**Finding the pressure that gives YZrPt4 (F-43m) a wanted mean nearest-neighbour distance**

We want the mean nearest-neighbour distance of YZrPt4 (F-43m) to come to 2.8048 Å, within 0.0030 Å, by changing the pressure. Calculations with PBEsol in VASP show when it does. Keep in mind that runs can be done at 0, 5, 10 and 15 GPa and nowhere in between.

At 15 GPa, the first result is 2.7494 Å. Because pressure usually brings the atoms closer together, a value that is too low points to 10 GPa. That run gives 2.7666 Å. Draw a straight line through the last two results: it hits the target near -1.1 GPa. The nearest setting we can use is 0 GPa, and it gives 2.8068 Å. 2.8068 Å at 0 GPa meets the target. In total we needed three runs.

The runs described above appear below in the same order as they were made.

```
pressure (GPa)	mean nearest-neighbour distance (Å)
15	2.7494
10	2.7666
0	2.8068
```